The aim is to identify, among 10 crystals that contain aluminium, a crystal whose maximum zone-centre phonon frequency without LO shift is 291 cm⁻¹ within 20 cm⁻¹. Calculations with SevenNet-0 in SevenNet are performed on one candidate at a time.

The table below lists the volume per atom of every candidate, taken from earlier calculations.

```
candidate,volume per atom (Å³)
Al3Cu5 (P2/m),12.81
Zn2AlGa3O8 (R-3m),10.54
CaLaTiAlO6 (F-43m),11.37
Al2RuBiO6 (R3),10.53
ScAlCd4O7 (P6_3/mmc),14.38
Y2TiAlO6 (P4/mmm),11.09
AlAg (R-3m),16.96
AlInAsP (Pm),24.69
AlAuAsBr (R3m),26.22
Al2Co5 (R-3m),11.42
```

In crystals that contain aluminium, a larger volume per atom has usually been associated with a lower maximum zone-centre phonon frequency without LO shift. This observation, limited to crystals that contain aluminium, guides the order in which candidates are examined.

1. The initial candidate, Al3Cu5, gives a value of 326 cm⁻¹.
2. This result is too high, so a crystal with a larger volume per atom is taken next: ScAlCd4O7, whose volume per atom is 14.38 Å³. It gives 602 cm⁻¹.
3. Against the expectation from the rule of thumb, ScAlCd4O7 gives a value further from the target. The volume per atom is therefore not the sole factor, and the search proceeds. Since the value exceeds the target, the search turns to a crystal with a larger volume per atom, namely AlAuAsBr (26.22 Å³). The result is 303 cm⁻¹.

This crystal thus satisfies the condition of the search, which ends here.